Can one of 9 crystals of four elements reach a formation energy of -0.39 eV/atom? A match within 0.09 eV/atom counts. We test candidates one after another with HSE06, run in VASP 6.6.1. The mean nearest-neighbour distance of every candidate is already known from earlier calculations. Here they are.

| candidate | structure | mean nearest-neighbour distance (Å) |
|---|---|---|
| Ba2TiSnO6 | Fm-3m | 2.1626 |
| SrNbNO2 | P4mm | 2.0404 |
| KNaNb2O6 | Pmma | 2.1340 |
| AlCuHg2Se4 | I-4 | 2.4802 |
| Cd2CuAg3I8 | C2 | 2.7684 |
| ZnSnPbSe3 | P3m1 | 2.6642 |
| AlCdNO | Pmc2_1 | 1.9225 |
| Zn2Ge2SbP3 | C2 | 2.3823 |
| Ga4SiGeSe2 | I-4 | 2.4423 |

Earlier results for crystals of four elements show a pattern. Those with a larger mean nearest-neighbour distance mostly have a higher formation energy. This guides the choice of the next candidate. The first candidate is SrNbNO2. Its formation energy comes out at -2.42 eV/atom. Too low. AlCuHg2Se4 has a larger mean nearest-neighbour distance, namely 2.4802 Å, so it comes next. It gives -0.56 eV/atom. That falls short. Next is ZnSnPbSe3, whose mean nearest-neighbour distance is larger at 2.6642 Å. The calculation yields -0.48 eV/atom. That is close enough to -0.39 eV/atom. The search among the crystals ends here.